The task is to find, among 8 crystals of space group C2, one whose mean nearest-neighbour distance is 1.7908 Å to within 0.0300 Å. Each candidate is calculated in turn with PBEsol in CP2K 2026.2.

We already know the mean atomic mass of all candidates:

```
candidate       mean atomic mass (u)
Cd2SiGeAs2P2                    67.2
HfTiSe2S2                       74.7
Si3Ge3N8                        29.6
Ga2In3As5                       85.9
AgAu2Pt3                       181.2
Al3GaIn6P10                     57.5
Si4GeSnO12                      27.5
Al2In4B2Sb3As5                  79.7
```

Among crystals of space group C2, a higher mean atomic mass mostly goes with a larger mean nearest-neighbour distance, according to earlier results. This helps us choose the next candidate.

A calculation for Cd2SiGeAs2P2 comes first and yields 2.3881 Å. We are above the target, so we move to Si4GeSnO12, with a lower mean atomic mass of 27.5 u. Its result is 1.6516 Å. Drawing a straight line through the last two points, we expect the target near a mean atomic mass of 35.0 u. The closest remaining candidate is Si3Ge3N8, at 29.6 u, which yields 1.7718 Å. Since this crystal meets the target, the search is finished after three runs.